At which biaxial strain in the (0001) plane does InAgO2 (R-3m) attain a volume per atom of 14.81 Å³ within 0.02 Å³? I address this question with PBEsol in GPAW. For this question I was limited to -0.5, 0, +0.5 and +1 %.

I start at 0 % and obtain 14.60 Å³. At this point my result was too low. It is known that stretching a crystal usually gives it more volume, so the next setting I chose was +0.5 %, and it yielded 14.71 Å³. Following a straight line through the last two runs, the target should lie near +0.95 %. The nearest available setting, +1 %, gives 14.81 Å³. I reach the target at +1 % with 14.81 Å³, after three runs in total.